We sought, among 9 point defects in crystals that contain nitrogen, a crystal with a change in volume per atom of 1.0 %, within 0.1 %. The change in volume per atom was calculated for one candidate at a time with PBE in Quantum ESPRESSO 7.5.

Each candidate's distance to the site's neighbours is already known from earlier calculations, and the values are tabulated as follows.

<table>
<tr><th>candidate</th><th>crystal structure</th><th>defect</th><th>mean distance to neighbours (Å)</th></tr>
<tr><td>InAlN2</td><td>P3m1</td><td>Se-doped, cell of 36 atoms</td><td>2.5805</td></tr>
<tr><td>ScAl2InN4</td><td>R-3m</td><td>12.5% Si</td><td>2.0178</td></tr>
<tr><td>ZrTiN2</td><td>P4/mmm</td><td>25% Hf</td><td>2.2018</td></tr>
<tr><td>NbN</td><td>NiAs type</td><td>5.56% Ti</td><td>2.2006</td></tr>
<tr><td>LiMoN2</td><td>Cm</td><td>25% Ru, +2% biaxial strain in the (10-10) plane</td><td>2.0941</td></tr>
<tr><td>Y2Sc3In2N7</td><td>Imm2</td><td>Pb-doped, cell of 28 atoms</td><td>2.4948</td></tr>
<tr><td>Al2GaInN4</td><td>Pm</td><td>6.25% C</td><td>2.0316</td></tr>
<tr><td>Hf4N3</td><td>R3m</td><td>25% Zr</td><td>2.2580</td></tr>
<tr><td>GaIn5N6</td><td>P3m1</td><td>16.7% O</td><td>2.2266</td></tr>
</table>

Among point defects in crystals that contain nitrogen, a larger distance to the site's neighbours has in earlier results mostly gone with a larger change in volume per atom. The selection of candidates was guided accordingly.

Starting with NbN with 5.56% Ti, the calculated change in volume per atom is -0.6 %. The result is under the target, so we moved to Hf4N3 with 25% Zr, a crystal with a larger distance to the site's neighbours (2.2580 Å). Its value is 0.9 %. This crystal meets the requirement, and no further candidates were examined.